I looked for the strain along [100] under uniaxial stress at which PdPt3Si4 (Pm) has a uniaxial stress of 1.181 GPa, allowing 0.200 GPa either way, and used PET-OMAD-S in UPET for every run. The settings are limited to -1.5, -0.75, +0.75 and +1.5 %, so any run has to use one of them.

I started at +1.5 %, which gave 2.041 GPa.
The current value is too high. More stretching needs more tensile stress, so I chose -0.75 % as the next setting. It gave -0.892 GPa.
A linear estimate from the last two runs points to about +0.84 %. I used +0.75 %, the closest available setting, and it gave 1.044 GPa.
Since this lies within the tolerance, no further runs were needed. The search took three runs in total.